Sought is the crystal among 11 crystals of space group P-4m2 with a mean nearest-neighbour distance of 1.7644 Å, within 0.0500 Å. The mean nearest-neighbour distance is calculated one candidate at a time with PET-OMat-S in UPET. For each candidate, the known mean atomic mass is given in the following table.

| candidate | mean atomic mass (u) |
|---|---|
| Cd2TeSe | 107.85 |
| Y3V3Tl2C2 | 85.23 |
| SiC3 | 16.03 |
| Pt2WMo5 | 131.72 |
| Zn2TeSe | 84.33 |
| Ca2TiMnBi4 | 127.36 |
| Hg2TeSe | 151.94 |
| Cd2SeS | 83.96 |
| Hf4TiSi2GeO16 | 47.78 |
| MnFeCo3Ni3 | 57.96 |
| CaAlIn | 60.63 |

For crystals of space group P-4m2, earlier calculations indicate that the mean nearest-neighbour distance is mostly larger where the mean atomic mass is higher. Candidates are selected with this in mind.

MnFeCo3Ni3 is calculated first, giving 2.4760 Å. Since the value is too high, SiC3 is calculated next for its lower mean atomic mass of 16.03 u. The result is 1.6992 Å. Since the value is too low, Hf4TiSi2GeO16 is calculated next for its higher mean atomic mass of 47.78 u. The result is 1.7811 Å. The search among the crystals ends here, since this one fulfils the condition.